**Searching crystals that contain mercury for a chosen maximum zone-centre phonon frequency without LO shift**

In this example we search among 12 crystals that contain mercury. The goal is a maximum zone-centre phonon frequency without LO shift of 308 cm⁻¹, within 10 cm⁻¹. We run r2SCAN calculations in the unnamed plane-wave code, one candidate after another. The next table shows one known value per candidate. It is the mean nearest-neighbour distance, taken from earlier calculations.

```
candidate           mean nearest-neighbour distance (Å)
Zn5Hg2Te6S (R3m)                                   2.62
HgTe (zinc blende)                                 2.85
HgPbTe2 (R3m)                                      2.92
ZnHgSeS (P3m1)                                     2.46
Hg5Te4Se (R3m)                                     2.79
Cd3HgO4 (Pm-3m)                                    2.37
Cd4HgTe3Se2 (R3m)                                  2.73
MgCdHg3Se5 (Imm2)                                  2.64
Cd3Hg2Te5 (R3m)                                    2.84
Cd2HgSeS2 (Cm)                                     2.56
Cu2HgGeS4 (I-42m)                                  2.30
ZnCdHgTe3 (Imm2)                                   2.75
```

Here is a useful pattern from earlier results. Among crystals that contain mercury, the maximum zone-centre phonon frequency without LO shift is mostly lower when the mean nearest-neighbour distance is larger. This guides the search.

The first candidate is Cd2HgSeS2. Its maximum zone-centre phonon frequency without LO shift comes out as 282 cm⁻¹. The result is below what we want. We turn to ZnHgSeS, which has a smaller mean nearest-neighbour distance of 2.46 Å. Its calculation gives 314 cm⁻¹. This crystal fits. The search is over.